**Finding the biaxial strain in the (0001) plane that gives Ba3BPO3 (P6_3/mmc) a target volume per atom**

The goal is a volume per atom of 22.340 Å³, within 0.050 Å³, for Ba3BPO3 (P6_3/mmc), and the setting we vary is the biaxial strain in the (0001) plane. All runs use PET-MAD-S 1.6+D3(BJ) in UPET. Only the settings -1, 0, +1 and +2 % are available for runs, so the search is limited to these.

The first run, at +1 %, gives 22.209 Å³.

Our current value is too low. Physics points the way here: stretching a crystal usually gives it more volume. Following that, we moved to +2 % and obtained 22.449 Å³. Between the neighbouring settings +1 % and +2 % the result passes the target of 22.340 Å³, yet neither of them lands within the tolerance. The closest we can get is +2 %, which gives 22.449 Å³. A linear estimate between the two places the target at about +1.5 %.